We look for the pressure that brings the change in volume per atom of Ge2BiSb3Te8 (Cm) to -4.61 % (tolerance 0.30 %), calculating with MACE-MPA-0 in MACE 0.3.16. Runs are restricted to 1, 2, 3 and 4 GPa, and no other settings can be requested.

Starting at 1 GPa, the result is -2.42 %. 3 GPa is tried next and gives -6.33 %. It was the only direction left, because the first run used an extreme setting and its value was too high. A linear estimate from the last two points puts the target near 2.1 GPa. We run at 2 GPa, the closest setting, and get -4.50 %. With this result inside the tolerance, the search is complete.